Calculations with PBEsol in the unnamed code are used to find, among 10 crystals that contain vanadium, one whose shear modulus is 139.9 GPa within 5.0 GPa. Candidates are taken one at a time. Earlier calculations provide the formation energy of every candidate, as listed in the following table.

\begin{tabular}{lr}
\hline
candidate & formation energy (eV/atom) \\
\hline
TiVGe (P-62m) & -0.4041 \\
VAg3 (P4/mmm) & 0.2164 \\
V3W5 (Im-3m) & -0.0905 \\
Ta2VCN2 (P3m1) & -0.9544 \\
Ta3VC2 (P3m1) & -0.5954 \\
ZrTi2VN4 (P4/mmm) & -1.6624 \\
VWPC (R3m) & -0.3883 \\
V4Pd5 (I4/mmm) & -0.2041 \\
ZrVMo2 (P2/m) & 0.0662 \\
HfTaVN3 (P-6) & -1.2667 \\
\hline
\end{tabular}

The choice is guided by earlier results for crystals that contain vanadium: within that group, those with a higher formation energy mostly show a lower shear modulus.

For Ta2VCN2, the first candidate, the shear modulus comes out at 215.8 GPa. The value is too high. A crystal with a higher formation energy is taken next, V4Pd5 (-0.2041 eV/atom), and gives 50.4 GPa. On a straight line through the two latest results, the target corresponds to a formation energy of about -0.6101 eV/atom. Among the remaining candidates Ta3VC2 is nearest, with -0.5954 eV/atom. Its value is 139.4 GPa. The crystal sought has therefore been found, after three runs.